The aim of this numerical experiment is to find, among 10 crystals of space group Amm2, one whose band gap is 4.45 eV within 0.20 eV. The band gap is calculated with GLLB-SC in GPAW, one candidate at a time. The structures used here were not relaxed in the present calculations but had previously been relaxed with HSE06.

The following table lists the mean atomic mass of each candidate, which is already known.

| candidate | mean atomic mass (u) |
|---|---|
| Al3InP4 | 40 |
| Li8ZrSnO8 | 22 |
| Al3GaP4 | 34 |
| Sc3AlN4 | 27 |
| BaTiO3 | 47 |
| ScAl3N4 | 23 |
| Li8SnPbO8 | 28 |
| B8SbAsP6 | 29 |
| Al3BP4 | 27 |
| Li8SiSnO8 | 18 |

The choice of candidate follows a trend seen in earlier results for crystals of space group Amm2: where the mean atomic mass is higher, the band gap is mostly smaller.

1. For ScAl3N4, with which the search opens, the result is 5.35 eV.
2. To bring the value down toward the target, a crystal with a higher mean atomic mass is chosen next: Sc3AlN4, at 27 u, which gives 4.55 eV.

This crystal thus meets the target within the tolerance, which concludes the search after two runs.